With PBEsol in Quantum ESPRESSO 7.5, 10 crystals that contain scandium are calculated one at a time until a band gap within 0.1 eV of 1.9 eV is found.

Values of volume per atom from earlier calculations are given for all candidates in the table below.

```
candidate,volume per atom (Å³)
ScAlO3 (R32),10.04
ScCd3 (P6_3/mmc),20.47
Sc4GaN5 (I4/m),10.86
Sc5B2N7 (R3m),11.90
CaScSiH (P-6m2),18.53
Sc3B5N8 (Cm),9.33
ScGaB2N4 (Amm2),8.94
ScCu2 (I4/mmm),14.47
ScAg2 (I4/mmm),18.01
ScAlN2 (Fd-3m),9.74
```

Among crystals that contain scandium, earlier calculations indicate that a larger volume per atom usually goes with a smaller band gap, and the search is guided accordingly. First to be calculated is ScCd3, with 0.0 eV. Since the value lies below the target, Sc5B2N7 is chosen for its smaller volume per atom of 11.90 Å³. Its result is 1.8 eV. The crystal sought has thus been found, and the search is complete.